The task is to find the strain along [110] under uniaxial stress at which La3Ti2N3O4 (I-4m2) has a uniaxial stress of 2.1 GPa, allowing a deviation of 0.5 GPa. To do so, we perform calculations with PBE in VASP 6.6.1. Only the settings -2, -1, +1 and +2 % are available for the calculations.

Our starting point is -2 %, which gives -4.8 GPa. The value so far is too low. We know that more stretching needs more tensile stress, so the next setting to try is -1 %. It gives -2.4 GPa. A straight line through the last two results reaches the target at about +0.9 %. The nearest available setting is +1 %, which gives 2.3 GPa. Since this value is close enough to the target of 2.1 GPa, the search is complete. It took three runs.

The table below lists all the runs described above, in the order in which they were carried out.

```
strain (%)	uniaxial stress (GPa)
-2	-4.8
-1	-2.4
1	2.3
```